This section looks for a crystal among 10 crystals of space group Cc that contain nitrogen whose transverse speed of sound is 2.97 km/s, within 0.07 km/s. Candidates are calculated one after another with PET-OMat-S in UPET 0.3.1.

Below, each candidate is shown with its mean atomic mass, which is available in advance.

```
candidate  mean atomic mass (u)
YZnSiN3                      37
ZnInSiN3                     42
YAlGaN3                      38
MgMnZnN3                     31
Hf2SiN4                      63
TiMoN2                       43
Ge2SiN4                      33
Ge2SnN4                      46
RuWN2                        78
HfGe2N4                      54
```

Among crystals of space group Cc that contain nitrogen, a higher mean atomic mass has mostly gone with a lower transverse speed of sound in earlier results, and the search uses this as a guide. The first candidate is MgMnZnN3, and its transverse speed of sound comes out as 3.49 km/s. The result exceeds the target. Moving to a higher mean atomic mass, the next candidate is ZnInSiN3 (42 u), which gives 3.86 km/s. The result for ZnInSiN3 moved away from the target, against the rule of thumb, so mean atomic mass is not all that counts. The search goes on. With the result too high, Hf2SiN4 follows, having a higher mean atomic mass of 63 u. It gives 2.95 km/s. That makes it the crystal sought, and the search stops after three runs.